We want to find the pressure at which ScTaO4 (P-4m2) has a minimum direct gap of 2.977 eV, give or take 0.004 eV. To get there, we run PBEsol in GPAW. We can only run it at 0, 2.5, 5, 7.5 and 10 GPa, so those are the settings to pick from.

At 0 GPa, the result is 2.895 eV. Here the first run already used the outermost setting and landed too low. With only one side left to try, we take 5 GPa, and the result is 2.938 eV. The linear estimate from the last two runs puts the target at about 9.5 GPa. At 10 GPa, the nearest option, we get 2.975 eV. This result meets the target within the tolerance, and with three runs made, we're finished.